# How the mean nearest-neighbour distance of HfTi4Se10 (P-3m1) depends on strain along [1-100] under uniaxial stress

At what strain along [1-100] under uniaxial stress does the mean nearest-neighbour distance of HfTi4Se10 (P-3m1) come to 2.5564 Å, to within 0.0006 Å? I looked for it with PBE+D3(BJ), run in VASP. I can only run it at -1.5, -0.75, 0, +0.75 and +1.5 %.

The first run, at 0 %, gives 2.5677 Å.

Right now the value is too high. Since stretching a crystal usually moves its atoms apart, I moved to −1.5 %. The value there is 2.5564 Å.

This is close enough to 2.5564 Å. The search ends after two runs.